Tuning the volume per atom of Cs2Pb2IBr5 (Cmmm) by biaxial strain in the (010) plane

We look for the biaxial strain in the (010) plane that brings the volume per atom of Cs2Pb2IBr5 (Cmmm) to 42.867 Å³, to within 0.100 Å³, calculating with PBEsol in VASP. Calculations were possible only at -0.8, 0, +0.8 and +1.6 %.

Starting with 0 %, we get 41.962 Å³. The value so far is too low. Since stretching a crystal usually gives it more volume, the next setting should lie on the side that corrects this, so we try +0.8 %, which gives 42.544 Å³. Going by a straight line through the last two runs, the target lies at about +1.24 %. So the next run is at +1.6 %, the nearest possible setting, which gives 43.136 Å³. The search ends without a match. The target of 42.867 Å³ falls between the results for the neighbouring settings +0.8 % and +1.6 %, but both miss it by more than the tolerance. Of the two, +1.6 % comes closest with 43.136 Å³, and a straight line between them meets the target at about +1.24 %.